Which of these 16 crystals of three elements reaches a minimum direct gap of 2.205 eV, within 0.100 eV? Candidates are calculated singly with PBE in VASP.

From earlier calculations, the candidates have the following values of formation energy.

```
candidate  structure  formation energy (eV/atom)
Li6HgCl8       Fm-3m                     -1.5692
ScGa5N6           Cm                     -0.6297
HfSn3O8         Cmmm                     -2.1037
LaNbO4          P2/c                     -3.1921
AlAuO3          C2/c                     -1.3363
KLaTe2          R-3m                     -1.4984
Ti3GeO8         Immm                     -2.6643
Lu2InN3         Immm                     -1.1537
PbTiO3           R32                     -2.1815
Hf2GeO6        P-3m1                     -2.6143
La4Zr3O12        R-3                     -3.4791
ZrHf3Se8        Pmm2                     -1.0351
MgBe3O4           Cm                     -2.6016
Cd5Te3Se2      I-4m2                     -0.5105
CdPbS2          R-3m                     -0.5120
GeSnC14        P-42m                      1.0126
```

For crystals of three elements, earlier results show that those with a higher formation energy mostly have a smaller minimum direct gap, so the choice follows formation energy. We start with AlAuO3: 1.710 eV. Too low, so the next pick has a lower formation energy: Li6HgCl8, -1.5692 eV/atom, giving 2.489 eV. To bring the value down, we choose a higher formation energy. KLaTe2 has -1.4984 eV/atom and gives 2.177 eV. This is the crystal sought, found after three runs.